### Determination of the biaxial strain in the (001) plane at which Li3AsO4 (Pnma) attains a specified in-plane stress

Calculations with PBE in VASP 6.6.1 are carried out at several values of the biaxial strain in the (001) plane until the in-plane stress of Li3AsO4 (Pnma) lies within 0.20 GPa of -2.11 GPa. The available runs are limited to the settings -1.5, -0.75, +0.75 and +1.5 %.

The initial run is made at +0.75 % and gives 0.98 GPa.

The value so far is too high. Since more stretching needs more tensile stress, the next setting is -1.5 %, which gives -2.16 GPa.

This falls within the tolerance of the target, so the search ends.